Question: at which pressure does the elastic constant C44 of InAg3 (Cu3Au type) reach 46.7 GPa, within 0.9 GPa? Calculations with PET-OMAD-S in UPET are used to find out. Calculations are limited to 0, 2.5, 5 and 7.5 GPa.

Starting at 0 GPa, the calculation gives 32.2 GPa. With the first run at the end of the range and the result too low, the search can only go one way. 5 GPa comes next and gives 46.7 GPa. This meets the target of 46.7 GPa. Search ends.